### Cd4TeSe3 (Cm): biaxial strain in the (100) plane for a specified minimum direct gap

This search finds the biaxial strain in the (100) plane for which Cd4TeSe3 (Cm) reaches a minimum direct gap of 1.612 eV, with a tolerance of 0.004 eV. Runs use mBJ in VASP 6.6.1. All structures had been relaxed with r2SCAN before these calculations. The available settings are limited to -1.2, 0, +1.2 and +2.4 %. No other values can be run.

Run 1 is at +2.4 %: 1.658 eV. The first run already used a setting at the end of the range, and its value came out too high. That leaves only the settings on one side of it, so the next run uses +1.2 %. It gives 1.632 eV. A linear estimate from the last two runs puts the target at about +0.3 %. The run at 0 %, the closest setting, gives 1.611 eV. The target is met within the tolerance, which ends the search.